This entry records a search for the biaxial strain in the (010) plane at which Zn3Te2S (Cm) has a volume per atom of 25.70 Å³, to within 0.09 Å³. All runs use Stillinger-Weber in LAMMPS. Only the settings -3, -1.5, 0, +1.5 and +3 % were available for the calculations.

The first run, at 0 %, gave 25.45 Å³. Given that stretching a crystal usually gives it more volume, a value that is too low indicates on which side the next setting should lie. Accordingly, +3 % was chosen and gave 26.37 Å³. A straight line through the last two runs reaches the target at about +0.8 %. The nearest available setting, +1.5 %, gave 25.90 Å³. The target of 25.70 Å³ is bracketed by the results for 0 % and +1.5 %, which are neighbours among the available settings. Both miss the tolerance, so no setting is accepted. The result for +1.5 % is the closest, at 25.90 Å³. By linear interpolation the target would be reached at about +0.8 %.